This search seeks the strain along [110] under uniaxial stress for which GeO2 (rutile) has a band gap of 1.78 eV, with a tolerance of 0.01 eV. Each run is a WC calculation performed in FLEUR MaX-R8.1. The calculations were performed on structures that had been relaxed with r2SCAN beforehand. Calculations are available only at the following settings: -2, -1, 0, +1 and +2 %.

The initial setting is 0 %. This gives 1.73 eV.

The value is too low. Since one run alone does not indicate the direction, a further calculation is performed at -1 %. It yields 1.78 eV. The result lies within the tolerance, so the search is concluded.